Looking for a band gap of 0.86 eV within 0.06 eV among 10 crystals that contain magnesium, calculating one candidate at a time with LDA in GPAW with local orbitals. Structures come from an earlier relaxation with r2SCAN. Here is the mean atomic mass for every candidate, known before the search:

<table>
<tr><th>candidate</th><th>structure</th><th>mean atomic mass (u)</th></tr>
<tr><td>MgGeO2</td><td>Pnma</td><td>32.23</td></tr>
<tr><td>Mg2BeCd2HgS6</td><td>Pm</td><td>56.28</td></tr>
<tr><td>MgCdHgTe3</td><td>Imm2</td><td>120.02</td></tr>
<tr><td>Mg2BeCd2HgSe6</td><td>Pm</td><td>79.74</td></tr>
<tr><td>MgZn3SeS3</td><td>R3m</td><td>49.45</td></tr>
<tr><td>Mg2BeCd2HgTe6</td><td>Pm</td><td>104.05</td></tr>
<tr><td>MgCd5SeS5</td><td>Cm</td><td>68.80</td></tr>
<tr><td>MgAl2AgAu2</td><td>P-3m1</td><td>96.68</td></tr>
<tr><td>MgCu2SnS4</td><td>I-4</td><td>49.79</td></tr>
<tr><td>Mg2SeS</td><td>P-4m2</td><td>39.91</td></tr>
</table>

Among crystals that contain magnesium, a higher mean atomic mass mostly goes with a smaller band gap in earlier results. We use that to guide the choice. The first run is MgZn3SeS3, giving 1.84 eV. Too high, so we chose Mg2BeCd2HgSe6, with a higher mean atomic mass of 79.74 u. It gives 0.83 eV. So this crystal is the one the search was after. Done after two runs.